The task was to find a crystal with a formation energy of −2.37 eV/atom, within 0.09 eV/atom, among 11 crystals of space group Pm. Calculations used MACE-MPA-0+D3(BJ) in MACE, one crystal after another.

Earlier calculations gave the volume per atom of each candidate. The table lists them.

```
candidate    volume per atom (Å³)
Ti3Si3N8                     11.7
Al3SbAs2                     24.5
Mg2Zn5CdO8                   12.6
ZrTi2Pb3O9                   13.6
Zr3Si3N8                     13.5
Hf3Si3N8                     13.1
Sn2Se3S                      24.8
Hf2GeSnO8                    11.2
Sb8SeS11                     24.3
Ga2In2SbAs3                  27.2
Li6AsPO8                     10.1
```

We relied on a trend seen in crystals of space group Pm. Where the volume per atom was larger, the formation energy was mostly higher too. The next candidate was picked on that basis.

Sn2Se3S was calculated first. The formation energy was −0.44 eV/atom. The result was above the target. We chose Ti3Si3N8, whose volume per atom was smaller at 11.7 Å³. It gave −1.22 eV/atom. That was too high. So a crystal with a smaller volume per atom came next: Li6AsPO8, with 10.1 Å³. It gave −2.37 eV/atom. The crystal matched the target. We stopped here.